## Finding the share of Br replaced by I that sets the volume per atom of CsPbBr3 (cubic perovskite)

At which share of Br replaced by I does the volume per atom of CsPbBr3 (cubic perovskite) reach 51.22 Å³, within 0.50 Å³? Calculations with PBE in CP2K answer this. Only the values 0, 16.7, 66.7, 83.3 and 100 % can be sampled in the calculations.

The search begins at 0 %, which gives 43.79 Å³. Run one used the outermost setting, and the value came out too low. The remaining settings are all on one side. The search moved to 16.7 %. This run gave 45.29 Å³. A straight line through the last two runs reaches the target at about 83 %. The nearest available setting is 83.3 %, which gives 51.40 Å³. The value is within the tolerance. No further runs are needed. The search took three runs.